This section determines, by calculation with PBEsol in GPAW, the strain along [001] under uniaxial stress that gives Ru2Si3 (P-4c2) a band gap of 0.16 eV to within 0.01 eV. At settings other than -4.5, -3, -1.5 and 0 %, no runs could be done.

Starting at 0 %, one obtains 0.36 eV. Since the search began at an end of the range and the result there is too high, only one side of the range is left to examine. The calculation at −1.5 % gives 0.30 eV. A straight line fitted through the two latest points meets the target near −5.0 %. The closest setting available, −4.5 %, yields 0.16 eV. This result is close enough to the target of 0.16 eV, so the search stops here, after three runs in total.